The question addressed here is the share of S replaced by Se needed for the mean nearest-neighbour distance of ReWS4 (single layer) to reach 2.42 Å within 0.01 Å. It is answered by optB88-vdW calculations run in CP2K 2026.2. Calculations are available only at 0, 25, 50, 75 and 100 %.

A first calculation at 75 % yields 2.49 Å. Since the result is too high and its dependence on the setting is not yet known, a second run follows at 50 %. It yields 2.44 Å. This moved toward the target without reaching it. Continuing in the same direction to 25 % gives 2.42 Å. The value falls within the tolerance, which ends the search after three runs.